**Searching among films with (100) faces for a given ionisation energy**

The question was which of 13 films with (100) faces would reach an ionisation energy of 6.7 eV, to within 0.1 eV. To answer it, the ionisation energy was calculated for one candidate after another with PBE, using VASP 6.6.1. From earlier calculations, the band gap of every candidate was already known. These values are listed below.

```
candidate	crystal structure	film	band gap (eV)
LaTi2TaO8(100)	I-4m2	10.6 Å	2.700
Pb3SeS2(100)	Imm2	4.3 Å	1.734
Al3AsP2(100)	Pmn2_1	9.9 Å	0.970
Al3Ga2As3P2(100)	Imm2	6.0 Å	0.405
Na3Ag2Cl5(100)	C2/m	17.2 Å	2.359
Zn4CdTe5(100)	I-4m2	8.9 Å	1.579
Ga2BAs3(100)	Imm2	3.8 Å	1.366
RbCuTe(100)	P4/nmm	9.4 Å	0.639
SrCaTi2O6(100)	I-42m	10.9 Å	2.600
Si2GeC(100)	Pmn2_1	3.4 Å	0.799
Ga5Sb2As3(100)	C2	14.1 Å	0.709
Si3Sn(100)	Pmma	4.0 Å, H-capped	1.342
SnO2(100)	rutile	12.1 Å	1.343
```

Among films with (100) faces, a larger band gap had mostly come with a higher ionisation energy in earlier results, so this trend was followed when picking candidates.

1. I started with Ga2BAs3(100), which gave 5.2 eV.
2. To bring the value up, a candidate with a larger band gap was needed. The choice was SrCaTi2O6(100), at 2.600 eV, and its result was 6.2 eV.
3. Because the result was too low, the search turned to a larger band gap. LaTi2TaO8(100), with a band gap of 2.700 eV, gave 6.7 eV.

This identified the crystal that had been sought, so no more candidates were checked.